We search for the biaxial strain in the (001) plane at which the density of ZnPt (P4/mmm) equals 14.78 g/cm³ within 0.01 g/cm³, using PBE in CP2K. Runs can only be done at -0.5, 0, +0.5 and +1 %. Nothing in between is available.

Starting at 0 %, the calculation returns 14.73 g/cm³. So far the result is too low. It is known that stretching a crystal usually lowers its density. This points to -0.5 % as the next setting, and it gives 14.77 g/cm³. This lies within the tolerance, and the search ends.